### Adjustment of the volume per atom of GaIn3Se3S (P3m1) by biaxial strain in the (0001) plane

The following runs, performed with PBE+D3(BJ) in Quantum ESPRESSO, seek the biaxial strain in the (0001) plane that brings the volume per atom of GaIn3Se3S (P3m1) to 28.221 Å³, with a tolerance of 0.090 Å³. Calculations are available only at the following settings: -2.4, -1.2, 0, +1.2 and +2.4 %.

The initial setting is 0 %, and the corresponding result is 27.279 Å³. So far the result is too low. It is known that stretching a crystal usually gives it more volume. The search therefore moves to +1.2 %, which yields 27.723 Å³. Linear estimation from the two latest results suggests a setting of about +2.5 %. The nearest one available, +2.4 %, returns 28.169 Å³. This value meets the target of 28.221 Å³ within the tolerance, which concludes the search.